Which of 10 sheets that contain platinum has an ionisation energy of 5.68 eV, to within 0.07 eV? To answer this, the ionisation energy is calculated for one candidate at a time, with HSE06@PBE in GPAW 26.7.0. All structures had first been relaxed with PBE+D3(BJ), and the calculations were then done on them.

The table below lists the band gap of each candidate, taken from earlier calculations.

```
candidate                   form  band gap (eV)
HfPtSe4                 2 layers          0.979
HfPt2Se6                2 layers          1.050
PtO2          parallel, O over O          3.054
Hf4PtSe2S8          single layer          1.607
PdPtCl4                 2 layers          2.441
PtS2          parallel, S over S          2.125
PtSnS4                  3 layers          1.855
PtTe2               single layer          0.968
PtSe2       parallel, Se over Se          1.353
HfPtS4                  2 layers          1.639
```

Within sheets that contain platinum, earlier calculations suggest that a larger band gap usually comes with a higher ionisation energy. That tendency guides which candidate is tried next. The first candidate is HfPtS4, whose ionisation energy comes out as 6.55 eV. That is too high, so the next candidate is a crystal with a smaller band gap: HfPtSe4, whose band gap is 0.979 eV. It gives 5.55 eV. From the last two results, a straight line suggests a band gap of about 1.065 eV. The remaining candidate closest to this is HfPt2Se6 (1.050 eV), giving 5.57 eV. As the result lies below the target, the next choice is PtSe2, with a larger band gap of 1.353 eV. It gives 5.68 eV. The result for PtSe2 is 5.68 eV, which meets the target of 5.68 eV. This took four runs.